**Search over biaxial strain in the (0001) plane for a given volume per atom of TaSnS2 (P6_3/mmc)**

Task: set the biaxial strain in the (0001) plane so that the volume per atom of TaSnS2 (P6_3/mmc) is 21.51 Å³, within 0.06 Å³. Method: PET-MAD-S 1.6. Program: UPET. The choice of setting is limited to -1, 0, +1 and +2 %.

First run at 0 %. Result: 21.11 Å³. The value so far is too low. Since stretching a crystal usually gives it more volume, the next setting is +2 %. It gives 21.89 Å³.

From the last two runs, a straight line puts the target at about +1.0 %. At +1 %, the closest setting, the run gives 21.50 Å³. This matches 21.51 Å³ within the tolerance. The search stops after three runs.